The goal is a mean nearest-neighbour distance of 2.135 Å for BaTiO3 (cubic perovskite), within 0.003 Å. We vary the biaxial strain in the (001) plane and calculate each setting with WC in SIESTA 5.4.2. We can run the calculations only at -2, -1, 0, +1 and +2 %.

At −1 %, the first calculation yields 2.141 Å. The current value is too high. Physics tells us that stretching a crystal usually moves its atoms apart. On that basis we pick −2 % next and get 2.126 Å. The search ends without a match. The neighbouring settings −2 % and −1 % bracket 2.135 Å, yet both results miss the tolerance. −1 % comes closest at 2.141 Å, and linear interpolation between the two puts the target at about −1.4 %.